# Finding a crystal with the wanted elastic constant C11 among crystals that contain tantalum

The target was an elastic constant C11 of 329.3 GPa, within 10.0 GPa, and the candidates were 11 crystals that contain tantalum. I calculated them one at a time with PET-OMat-S in UPET.

For each candidate, the formation energy from earlier calculations is shown in the table.

```
candidate  structure  formation energy (eV/atom)
Ta2CuRu         P4mm                       -0.10
TiTaVC3         P3m1                       -0.68
TaCu       NiAs type                        0.62
TaWMoAs3          R3                       -0.18
TaAlCoRu        P4mm                       -0.50
Ta2AgSb3       P-4m2                        0.07
TaNbMo3          R3m                       -0.13
TaRu2W       Heusler                        0.07
TaNb2CN2        P3m1                       -0.89
TaAlRu2      Heusler                       -0.72
TiTa2Mo3      P4/mmm                       -0.13
```

I relied on a trend seen in earlier results for crystals that contain tantalum: a higher formation energy mostly came with a lower elastic constant C11.

My first pick was TaNb2CN2, with a result of 542.0 GPa.

The result was above the target, so the next candidate needed a higher formation energy. I chose TaNbMo3 (-0.13 eV/atom), which gave 331.6 GPa.

With this crystal inside the tolerance, the search was complete after two runs.